To find which of 9 crystals that contain cobalt has a volume per atom of 12.9 Å³ within 0.1 Å³, I calculated the candidates one by one with PET-OMat-S in UPET 0.3.1.

For all candidates, the mean atomic mass is known beforehand. The values are listed below.

```
candidate	structure	mean atomic mass (u)
CoRuSiGe	Pm	65
CoH	rock salt	30
TiAlCoMo	F-43m	57
Fe2Co3Ni2Pd	Pmm2	64
TiCoCu	Imma	57
MnFeCoNi	Pmmn	57
TiAl2Co2W	P-4m2	67
MnFeCo4Ni2	P3m1	58
Cs2MnCoI6	P-3m1	114
```

Earlier results for crystals that contain cobalt show that those with a higher mean atomic mass mostly have a larger volume per atom. I used this to guide the choice of the next candidate.

The volume per atom of CoH, the first candidate, is 6.3 Å³. To raise the result, I turned to TiCoCu, which has a higher mean atomic mass of 57 u. Its result is 12.9 Å³. This crystal is therefore the one I was looking for.